For GaIn2Sb2P (I-4m2), we look for the strain along [001] under uniaxial stress that brings the uniaxial stress to 0.57 GPa, allowing a tolerance of 0.10 GPa. Each run is a calculation with r2SCAN in the unnamed plane-wave code. The calculations are limited to a fixed set of settings, namely -2, -1, +1 and +2 %, and no values in between are available.

The first calculation is done at +2 %. It gives 1.11 GPa. The value so far is too high. Since more stretching needs more tensile stress, the next setting should lie on the side this indicates, and so we take -1 %, which gives -0.53 GPa.

The straight line through the two most recent results crosses the target close to +1.0 %. So we run at +1 %, the nearest setting, and get 0.54 GPa. The result is close enough to the target of 0.57 GPa, and no further runs are needed.

Set out in sequence, the runs just described are as follows.

| strain (%) | uniaxial stress (GPa) |
|---|---|
| 2 | 1.11 |
| -1 | -0.53 |
| 1 | 0.54 |